The aim here is to find the biaxial strain in the (100) plane that gives W5Mo2 (Fmmm) a mean nearest-neighbour distance of 2.776 Å, within 0.002 Å. All runs use PBE, in the unnamed code. The calculations cover only the settings 0, +0.75, +1.5 and +2.25 %.

The first setting is 0 %. It gives 2.747 Å. The result so far is too low. Since stretching a crystal usually moves its atoms apart, the next setting is +0.75 %. It gives 2.757 Å. A linear estimate from the last two runs puts the target near +2.17 %. The closest available setting is +2.25 %, which gives 2.777 Å. With this, the target is reached. Three runs were needed in total.